## Search over biaxial strain in the (001) plane for a target density of FeCoNiPt (Pmmm)

At which biaxial strain in the (001) plane does the density of FeCoNiPt (Pmmm) reach 12.316 g/cm³, within 0.020 g/cm³? Calculations with PW91 in SIESTA are used to find it. No settings other than -1.6, -0.8, 0, +0.8 and +1.6 % can be run.

Run 1, at +1.6 %: 12.079 g/cm³. Because stretching a crystal usually lowers its density, a value that is too low calls for a move toward 0 %. That run gives 12.254 g/cm³. A straight line through the last two runs reaches the target at about -0.57 %. The nearest available setting is -0.8 %, which gives 12.362 g/cm³. -0.8 % and 0 % are adjacent and their results straddle 12.316 g/cm³. Neither is close enough. -0.8 % gives the smaller deviation, with 12.362 g/cm³. On a straight line, 12.316 g/cm³ would be reached at about -0.46 %.